Finding the share of Sr replaced by Ca that sets the Young's modulus of Sr2ZnWO6 (P2_1/c)

This search looks for the share of Sr replaced by Ca at which Sr2ZnWO6 (P2_1/c) has a Young's modulus of 153.1 GPa, within 0.5 GPa. Each run uses PET-OMAD-S in UPET. Runs are available only at 25, 50, 75 and 100 %.

Starting at 100 %, the calculation gives 161.7 GPa. The starting setting was the most extreme one available. Its value exceeded the target. Settings on the far side do not exist, so the search moved the other way. With 50 %, the value is 153.3 GPa. With 153.3 GPa at 50 %, the search ends. It needed two runs.